To find the biaxial strain in the (0001) plane that gives SiGe (P3m1) a mean nearest-neighbour distance of 2.3789 Å (within 0.0020 Å), I ran UPET 0.3.1 with PET-OMAD-S at several settings. The calculations can only be done at -0.8, 0, +0.8 and +1.6 %, so those are the values to pick from.

I started at 0 %. That gave 2.3818 Å.

So far the value is too high. Since stretching a crystal usually moves its atoms apart, the next setting should be -0.8 %. It gives 2.3737 Å.

-0.8 % and 0 % are neighbours among the settings. The target of 2.3789 Å lies between their results, but neither is within the tolerance. The closest is 0 %, with 2.3818 Å. A straight line between the two reaches the target at about -0.29 %.